For MgNi3C (Pm-3m), we search for the pressure that brings the lattice parameter a to 3.75 Å, accepting any result within 0.01 Å. All runs use SevenNet-0 in SevenNet. Runs are available at 0, 3, 6, 9 and 12 GPa and at no other settings.

The search opens with a run at 0 GPa, which gives 3.81 Å. The value obtained so far is too high. Since pressure usually shortens the lattice parameters, the next run uses 6 GPa, which gives 3.77 Å. From the last two results, a linear estimate places the target at roughly 9.0 GPa. The run at 9 GPa, the nearest available setting, yields 3.75 Å. The result is close enough to the target of 3.75 Å, and no further runs are needed.

The following table gathers the runs described above, kept in the order in which they were done.

```json
[
  {"pressure (GPa)": 0, "a (Å)": 3.81},
  {"pressure (GPa)": 6, "a (Å)": 3.77},
  {"pressure (GPa)": 9, "a (Å)": 3.75}
]
```